The question considered here is which of 12 crystals of space group R3m that contain carbon reaches a mean nearest-neighbour distance of 1.924 Å to within 0.006 Å. Calculations in MACE with MACE-MPA-0 address it, candidate by candidate. Values of the mean atomic mass, available beforehand for every candidate, are collected in the table below.

```
candidate,mean atomic mass (u)
In2CO,64.4
TiV2Si2C5,26.6
Hf2InC,121.0
HfVCN,63.9
ZrMoCN,53.3
HfTa2WC4,96.5
Sc2Hf3BC4,68.4
ZrWSiC,78.8
NbWSiC,79.2
ZrSi4Ge4C,50.6
Hf4TiCN4,83.0
In2CS,68.4
```

As earlier results for crystals of space group R3m that contain carbon show, those with a higher mean atomic mass mostly have a larger mean nearest-neighbour distance as well, and this relationship informs the order in which candidates are examined.

The first candidate is ZrMoCN, with a mean nearest-neighbour distance of 2.216 Å. This value is too high, so a crystal with a lower mean atomic mass is considered next: TiV2Si2C5, whose mean atomic mass is 26.6 u. It gives 1.922 Å. As this value is within the tolerance of the target, the search is concluded, and this crystal is the one sought.